# BaCaTi2O6 (P4/mmm): finding the biaxial strain in the (110) plane that gives the wanted volume per atom

I wanted the biaxial strain in the (110) plane at which BaCaTi2O6 (P4/mmm) has a volume per atom of 11.907 Å³, to within 0.020 Å³. To find it, I ran SevenNet-l3i5+D3(BJ) in SevenNet. I have -2.4, -1.6, -0.8 and 0 % to choose from when setting up runs, and nothing in between.

At 0 % the result is 12.176 Å³. The result so far is too high. Since stretching a crystal usually gives it more volume, I moved to -0.8 %, which gives 12.047 Å³.

A straight line through the last two runs reaches the target at about -1.67 %. The nearest setting available is -1.6 %, which gives 11.919 Å³. That is within the tolerance, so the search ends here.